This search concerns AlAs (zinc blende). We want the biaxial strain in the (001) plane at which its minimum direct gap is 1.86 eV, within 0.01 eV. All runs use PBE in Quantum ESPRESSO. The available settings are -4.5, -3, -1.5 and 0 %. No other values can be used.

First we calculate at -1.5 %. This gives 1.80 eV. This is too low. One run does not show which way to go. So we make a second run at 0 %. It gives 1.73 eV. We draw a straight line through the last two results. It meets the target at about -2.8 %. We run at -3 %, the closest setting we have, and get 1.86 eV. This is within the tolerance, so the search ends.